Here I determine, with HSE06@PBE calculations in GPAW 26.7.0, the thickness of a film with (100) faces at which SiO2 (rutile) has an ionisation energy of 9.95 eV within 0.01 eV. The crystal structures had been relaxed with PBE before these calculations. I can give results for 6.4, 8.5, 10.6 and 12.7 Å only, since these are the settings at which runs are possible.

The first run, at 10.6 Å, gives 9.98 eV. This is above the target, and one run does not show which way to move. A second run at 6.4 Å gives 10.09 eV. The direction was wrong. At 12.7 Å, on the other side, I get 9.95 eV. It meets the target of 9.95 eV within the tolerance, so I made no further runs.